The study searches 9 films that contain oxygen for one with an electron affinity of 4.31 eV, within 0.10 eV. We compute the electron affinity for one candidate after another, using BLYP in VASP. The crystal structures stem from an earlier r2SCAN relaxation. Each candidate already has a calculated band gap, shown in the table.

| candidate | crystal structure | film | band gap (eV) |
|---|---|---|---|
| AgReO4(001) | I4_1/a | 8.5 Å | 1.9 |
| KClO3(010) | P2_1/m | 11.2 Å | 5.3 |
| MgTaNbO6(100) | P-42_1m | 9.5 Å | 2.8 |
| YNbO4(001) | P2/c | 10.5 Å | 3.5 |
| MgZnO2(11-20) | R3m | 4.8 Å | 2.1 |
| TaRhO4(110) | I4_1md | 7.1 Å | 0.4 |
| Nb2O5(010) | Pmmn | 19.3 Å | 1.3 |
| Sc2HfGeO7(010) | Cm | 4.4 Å | 3.2 |
| CdO(11-20) | wurtzite | 7.3 Å | 0.7 |

Earlier results for films that contain oxygen show that those with a larger band gap mostly have a smaller electron affinity. This guides the choice of candidates. MgZnO2(11-20) comes first and gives 3.24 eV. Since the value lies below the target, we choose a smaller band gap and calculate CdO(11-20) (0.7 eV), which gives 4.99 eV. From a linear estimate, the target lies at a band gap of about 1.2 eV. Among the candidates left, Nb2O5(010) is closest with 1.3 eV, giving 4.38 eV. With this result the search finds its crystal and stops after three runs.